A crystal with a chosen band gap among crystals that contain rubidium

The task is to find which of 12 crystals that contain rubidium has a band gap of 2.712 eV, within 0.100 eV. The band gap is calculated for one candidate at a time, with HSE06 in VASP. Relaxation of the structures was done first, with r2SCAN. The table below gives the known mean atomic mass of each candidate.

\begin{tabular}{lrr}
\hline
candidate & structure & mean atomic mass (u) \\
\hline
RbTaO3 & cubic perovskite & 62.9 \\
Rb2PtCl6 & Fm-3m & 64.3 \\
Rb2PdF6 & Fm-3m & 43.5 \\
RbKSn8P6O24 & R3 & 41.1 \\
Rb2Ni3S4 & Fmmm & 52.8 \\
Rb2InCuCl6 & Fm-3m & 56.2 \\
Rb2NaRhF6 & Fm-3m & 41.1 \\
Rb2Pd3Se4 & Fddd & 89.6 \\
Rb2PtI6 & Fm-3m & 125.3 \\
Rb2PbSeSO6 & R-3m & 53.2 \\
Rb2TiCl6 & Fm-3m & 47.9 \\
Rb2NaInF6 & Fm-3m & 42.3 \\
\hline
\end{tabular}

Earlier results cover crystals that contain rubidium. In them, a smaller band gap usually accompanies a higher mean atomic mass. That trend guides which candidate comes next.

1. The opening candidate is Rb2TiCl6, with a result of 3.519 eV.
2. That is too high. The next candidate has a higher mean atomic mass. It is Rb2InCuCl6, with a mean atomic mass of 56.2 u. It gives 1.217 eV.
3. A straight line through the last two results puts the target at a mean atomic mass of about 50.8 u. Of the remaining candidates, Rb2Ni3S4 comes nearest, at 52.8 u. It gives 2.267 eV.

After three runs, the search stops. The wanted crystal should have a mean atomic mass from 47.9 u to 52.8 u. That follows from the results and the rule used so far. No candidate left to try lies in this interval. The closest result is that of Rb2Ni3S4, with 2.267 eV.